The aim is to find which of 8 crystals that contain silicon has an electron mean free path at 300 K of 13.82 nm, within 0.40 nm. The electron mean free path at 300 K is calculated with r2SCAN in the unnamed code, one candidate at a time.

The following table summarizes the density of states at the Fermi level of the candidates, as obtained in earlier calculations.

```
candidate  structure  DOS at the Fermi level (states/eV per atom)
NiPtSiGe      Pmn2_1                                         0.27
WSiGe           I4mm                                         0.08
Ta2Si         I4/mcm                                         0.46
NbSiC2        P6_3mc                                         0.39
TaSiGe          I4mm                                         0.26
NiSi2       fluorite                                         0.27
TiWSi4          F222                                         0.27
CoSi2       fluorite                                         0.32
```

In earlier results for crystals that contain silicon, those with a higher density of states at the Fermi level mostly had a shorter electron mean free path at 300 K. The search relies on this trend when choosing candidates.

The first calculation is made for NbSiC2 and yields 2.87 nm. The value falls short of the target. The next choice is NiPtSiGe, which has a lower density of states at the Fermi level of 0.27 states/eV per atom, and the calculation gives 8.58 nm. Since the result is below the target, a crystal with a lower density of states at the Fermi level is chosen next. This is TaSiGe, whose density of states at the Fermi level is 0.26 states/eV per atom, and its result is 13.68 nm. This crystal meets the target of 13.82 nm within the tolerance, and the search ends after three runs.